At which biaxial strain in the (001) plane does the density of BaSrZrHfO6 (F-43m) reach 6.69 g/cm³, to within 0.02 g/cm³? Calculations with PBE in VASP 6.6.1 answer this. Runs are possible only at -2, -1, 0, +1 and +2 %.

The first run, at +1 %, gives 6.59 g/cm³. 0 % is tried next because the value so far is too low and stretching a crystal usually lowers its density. The result is 6.69 g/cm³. The result is within the tolerance. The search is complete after two runs.